### Search for a chosen effective electron mass among crystals of three elements

Which of 9 crystals of three elements has an effective electron mass of 0.313 mₑ, within 0.009 mₑ? The effective electron mass is calculated for one candidate at a time, with r2SCAN in VASP 6.6.1. The band gap of every candidate is known from earlier calculations. It is listed in the following table.

\begin{tabular}{lrr}
\hline
candidate & structure & band gap (eV) \\
\hline
LiAlO2 & Pna2\_1 & 5.9 \\
Ge4SnC & P2\_1 & 0.7 \\
TiAl2Ru & F-43m & 0.6 \\
AlBiO3 & R3c & 3.4 \\
MgCdO2 & P4/nmm & 1.3 \\
Al2Cl5F & I4/mmm & 1.6 \\
Al3As2P & P3m1 & 1.7 \\
SiGeO4 & P1 & 5.1 \\
Al6AsP5 & C222 & 1.8 \\
\hline
\end{tabular}

In crystals of three elements, the band gap and the effective electron mass mostly rise together, as earlier results show. Those with a larger band gap thus tend to have a larger effective electron mass. This guided the search.

The search starts with Al2Cl5F. The result is 0.291 mₑ.

This lies below the target. A larger band gap is needed. Al6AsP5 has 1.8 eV and gives 0.316 mₑ.

The crystal meets the condition. The search took two runs.